The search covers 13 crystals of three elements. The goal is a band gap within 0.100 eV of 3.838 eV, computed with PBE0@PBE in GPAW 26.7.0 for one candidate after another. The crystal structures had been relaxed with PBEsol before these calculations. The table lists the known mean atomic mass of every candidate.

```
candidate         mean atomic mass (u)
Ca4Sb2O (I4/mmm)                 59.98
GaAlP2 (R3m)                     39.66
K2Sn2Se5 (C2/c)                  78.94
MgZnSe2 (P-4m2)                  61.91
Ba2SbCl (R-3m)                  107.97
K4ZnAs2 (R-3m)                   53.09
MgZn3O4 (I-42m)                  35.56
LuTlSe2 (R-3m)                  134.32
Be4Te3S (P-43m)                  56.36
Zn2CdS3 (P6_3mc)                 56.56
Ca4As2O (I4/mmm)                 46.59
BPO4 (P1)                        17.63
Al2GaN3 (P-3m1)                  27.62
```

Earlier results for crystals of three elements show that those with a higher mean atomic mass mostly have a smaller band gap. This guides the choice. We begin with K4ZnAs2. Its band gap comes out as 2.081 eV. This is too low, so the next candidate has a lower mean atomic mass: BPO4, at 17.63 u. It gives 8.494 eV. A straight line through the two latest results reaches the target at a mean atomic mass near 43.37 u. Ca4As2O has the closest mean atomic mass of the remaining crystals, 46.59 u, and yields 2.740 eV. Drawing a straight line through the last two points gives a mean atomic mass of about 41.06 u for the target. GaAlP2, with 39.66 u, is the nearest remaining candidate and gives 2.926 eV. To raise the value, the next choice has a lower mean atomic mass: Al2GaN3, with 27.62 u, giving 4.905 eV. By a linear estimate, the target corresponds to a mean atomic mass of about 34.11 u. The next candidate is MgZn3O4, nearest at 35.56 u, which gives 3.836 eV. The result meets the target, so this crystal ends the search.